### Crystals that contain iodine screened for band gap

We calculate the band gap of 10 crystals that contain iodine one after the other with WC in FLEUR, until a value lies within 0.200 eV of 1.821 eV. Crystal structures were taken from earlier PBEsol relaxations.

Known values of mean atomic mass for all candidates:

| candidate | structure | mean atomic mass (u) |
|---|---|---|
| Cu4I3Cl | P-43m | 83.8 |
| La3In4I | I4/mcm | 125.4 |
| K4IBr2Cl | I4/mmm | 59.8 |
| K4I2BrCl | I4/mmm | 65.7 |
| Na2IF | P4/mmm | 48.0 |
| SrCaSbI | P4/mmm | 94.1 |
| NiAgPI | R3m | 81.1 |
| KI | rock salt | 83.0 |
| Ag3IO | Pm-3m | 93.3 |
| K4SrSe2I2 | P4/mmm | 72.9 |

Among crystals that contain iodine, a higher mean atomic mass has mostly gone with a smaller band gap in earlier results, and the search uses this as a guide.

The first candidate is NiAgPI, with a band gap of 0.000 eV. Since the value is below the target, the next candidate has a lower mean atomic mass: K4I2BrCl at 65.7 u, giving 3.585 eV. From a straight line through the last two points, the target lies at a mean atomic mass of about 73.3 u, so K4SrSe2I2, the nearest remaining candidate at 72.9 u, is next and gives 1.818 eV. The search therefore ends: this is the crystal sought.